# Search for the biaxial strain in the (001) plane at which Zr3N2O3 (Cmcm) reaches a target volume per atom

Runs with PBE in VASP determine at which biaxial strain in the (001) plane the volume per atom of Zr3N2O3 (Cmcm) comes to 14.764 Å³, within 0.040 Å³. The available settings are limited to -1.2, 0, +1.2 and +2.4 %.

The search starts at 0 %, with a result of 14.524 Å³. The value so far is too low. Since stretching a crystal usually gives it more volume, the next run uses +2.4 %, which gives 15.003 Å³. A straight line through the last two runs reaches the target at about +1.2 %. The nearest available setting, +1.2 %, gives 14.758 Å³. The result is within the tolerance, and the search stops.

Each run described above appears in the following table, in chronological order.

| strain (%) | volume per atom (Å³) |
|---|---|
| 0 | 14.524 |
| 2.4 | 15.003 |
| 1.2 | 14.758 |